For SiO2 (P3_221), I searched for the thickness of a film with (0001) faces that sets its band gap to 3.83 eV, within 0.01 eV, using PBEsol+D3(BJ) in GPAW. The geometries were relaxed beforehand, using r2SCAN. I could only run the calculations at 7.3, 9.1, 10.9 and 12.7 Å, so the answer has to come from those settings.

My first run, at 7.3 Å, gives 3.75 eV. Because I had started at an extreme setting and fallen short, there was only one direction left to go. I moved to 9.1 Å and obtained 3.83 eV. This is within the tolerance, so the search is over.